Among 12 crystals that contain cadmium, which one has a band gap of 0.341 eV, to within 0.050 eV? Candidates are calculated one after the other with AM05 in Elk 10.4.9. All calculations were performed on structures that had been relaxed beforehand with PBE. The table below gives the known mean atomic mass of every candidate.

| candidate | structure | mean atomic mass (u) |
|---|---|---|
| ZnCd3Te2Se2 | Cmm2 | 101.97 |
| CdZnS2 | P-4m2 | 60.48 |
| CdSe | rock salt | 95.69 |
| ZnCd3S4 | P-43m | 66.36 |
| Cd2TeSe | P-4m2 | 107.85 |
| CdF2 | fluorite | 50.14 |
| ZnCdSeS | Pmm2 | 72.21 |
| ZnCdSe2 | P-4m2 | 83.93 |
| CdTe | zinc blende | 120.00 |
| CdAu3 | Cu3Au type | 175.83 |
| AlCd | R-3m | 69.70 |
| ZnCd3Se4 | P-43m | 89.81 |

Previous calculations on crystals that contain cadmium show a tendency for the band gap to be smaller when the mean atomic mass is higher. This tendency informs the choice of the next candidate. The search begins with ZnCd3Te2Se2. Its band gap is calculated to be 0.433 eV. The target has been exceeded, which calls for a higher mean atomic mass. The next candidate is Cd2TeSe, with 107.85 u, and the result is 0.363 eV. With this result the search is complete after two runs. The crystal matches 0.341 eV within the tolerance.